Goal: find the pressure that brings the lattice parameter a of BN (wurtzite) to 2.511 Å within 0.001 Å, using LDA calculations in VASP 6.6.1. The settings open to me are 0, 2, 4 and 8 GPa. Nothing in between can be run.

A first calculation at 0 GPa yields 2.527 Å. Status: the value is too high. From physics, pressure usually shortens the lattice parameters. I therefore ran 2 GPa next, which returned 2.523 Å. The straight line through the last two results meets the target at about 8.0 GPa. At 8 GPa, the closest setting, the result is 2.511 Å. That is within tolerance, so I stopped there.

I list the runs here in the sequence in which I carried them out.

| pressure (GPa) | a (Å) |
|---|---|
| 0 | 2.527 |
| 2 | 2.523 |
| 8 | 2.511 |